## PbSbAsO6 (P312): the biaxial strain in the (0001) plane that gives the wanted band gap

The biaxial strain in the (0001) plane at which the band gap of PbSbAsO6 (P312) reaches 1.631 eV, within 0.030 eV, is sought by calculations with PBE in GPAW 26.7.0. Calculations are available for -1, 0, +1 and +2 % only.

Starting at +1 %, a value of 1.806 eV is obtained. This is too high, and the direction of the required change is not known from one run, so a second run is made at +2 %. It gives 1.630 eV. The target of 1.631 eV is met within the tolerance, and the search is stopped.